This search looks for the pressure giving NbCu2 (P6_422) a mean nearest-neighbour distance of 2.588 Å, with a tolerance of 0.001 Å. Each run is a PBE calculation in Quantum ESPRESSO 7.5. For reference, the available settings are 0, 1.5, 3 and 4.5 GPa, and no others.

First run at 0 GPa: 2.594 Å. 3 GPa was chosen next because pressure usually brings the atoms closer together and the last value was too high. It comes out at 2.580 Å. By a linear estimate the target sits at about 1.3 GPa, so the next run is at the nearest available setting, 1.5 GPa. Result: 2.588 Å. Inside the tolerance, so no further runs are needed. Three runs in all.